Which of 12 crystals that contain vanadium has a density of states near the Fermi level of 0.85 states/eV per atom, within 0.02 states/eV per atom? We calculate the density of states near the Fermi level one candidate at a time with LDA+U in GPAW. The calculations start from structures that had already been relaxed with PBEsol. The table below gives the known mean atomic mass of each candidate.

```
candidate         structure  mean atomic mass (u)
VPbO3      cubic perovskite                  61.2
VSe2                 rutile                  69.6
VMnB2O6                 R-3                  22.3
V2TeO2               I4_1md                  52.3
VWO4                  I-4m2                  49.8
VPbSe3     cubic perovskite                  99.0
TiVO4                 I-4m2                  27.1
VS2                  rutile                  38.4
VTeF2                P4/mmm                  54.1
TaVSe5                   Pm                  89.5
V2O5                 I4/mmm                  26.0
VPbS3      cubic perovskite                  70.9
```

The choice of candidates was guided by earlier results for crystals that contain vanadium, in which a higher mean atomic mass mostly came with a higher density of states near the Fermi level. The first candidate is VMnB2O6, whose density of states near the Fermi level comes out as 0.33 states/eV per atom. The value falls short of the target, so the next candidate has a higher mean atomic mass. This is TaVSe5, with 89.5 u, and it gives 0.55 states/eV per atom. This is too low, so a crystal with a higher mean atomic mass comes next: VPbSe3, whose mean atomic mass is 99.0 u. It gives 0.84 states/eV per atom. This is the crystal that was sought, and the search ends here.